## Finding a crystal with a target band gap among crystals of space group P1

Which of 11 crystals of space group P1 has a band gap of 3.5 eV, within 0.1 eV? We calculate the band gap of one candidate at a time with r2SCAN in VASP.

Each candidate's mean nearest-neighbour distance comes from earlier calculations and appears in the table below.

\begin{tabular}{lr}
\hline
candidate & mean nearest-neighbour distance (Å) \\
\hline
ZnCuAgSnSe4 & 2.4711 \\
Al5Ga3N8 & 1.8959 \\
PtSi3P2 & 2.2864 \\
AlInPO5 & 1.6768 \\
Ag4SiGeS6 & 2.2673 \\
Sc2TaNbO8 & 1.9435 \\
In2CdSeS3 & 2.5060 \\
ZnCu2GeS4 & 2.2639 \\
CdAg2HgAs2S6 & 2.3491 \\
Zn12Te10SeS & 2.5441 \\
TaNbP2 & 2.5317 \\
\hline
\end{tabular}

Earlier data on crystals of space group P1 suggest that the mean nearest-neighbour distance and the band gap move apart: a larger mean nearest-neighbour distance mostly comes with a smaller band gap. The choice of candidates follows this.

We begin with Al5Ga3N8, which gives 3.9 eV. Since the value lies above the target, we choose Sc2TaNbO8 for its larger mean nearest-neighbour distance, 1.9435 Å. Its result is 3.5 eV. The result meets the target of 3.5 eV, so this crystal is the answer.